To find which of 16 crystals that contain silicon reaches a band gap of 3.775 eV (within 0.200 eV), I calculated candidates one after the other using TASK in GPAW 26.7.0. Before these calculations, I relaxed the structures with PBEsol. Below is the mean atomic mass of each candidate, which was known beforehand.

| candidate | mean atomic mass (u) |
|---|---|
| SiO2 (fluorite) | 20 |
| SiGe (zinc blende) | 50 |
| HfSiC2 (P6_3mc) | 58 |
| SiGePbN4 (I2_12_12_1) | 52 |
| Hf2SiGeO8 (I-4) | 49 |
| Si4GePb (Imm2) | 65 |
| ZrSi3O8 (P2/m) | 25 |
| HfSi2SnO8 (Pmmm) | 40 |
| HfZn2SiO6 (R3) | 43 |
| HfSiO4 (Cmmm) | 45 |
| HfSi5N8 (I-4) | 31 |
| Si7Ge (P-4m2) | 34 |
| HfSi2PbO8 (I-4m2) | 47 |
| SiGeO4 (I4_1md) | 27 |
| SiGe3 (P3m1) | 61 |
| Mg2HfSiAs4 (I-4) | 69 |

To choose, I relied on what earlier results show for crystals that contain silicon: where the mean atomic mass is higher, the band gap is mostly smaller. Starting with HfSiO4, I got a band gap of 3.346 eV. To bring the value up, I chose HfSi2SnO8, with a lower mean atomic mass of 40 u, and it gave 3.525 eV. The last two results, joined by a straight line, point to a mean atomic mass of about 33 u. Among those left, Si7Ge is closest with 34 u. Its result was 0.966 eV. With Si7Ge, the value went the wrong way despite the rule of thumb. The mean atomic mass evidently isn't the whole story. With the result too low, SiO2 came next because of its lower mean atomic mass (20 u). It gave 3.759 eV. That puts it within the tolerance, so I stopped the search with this crystal.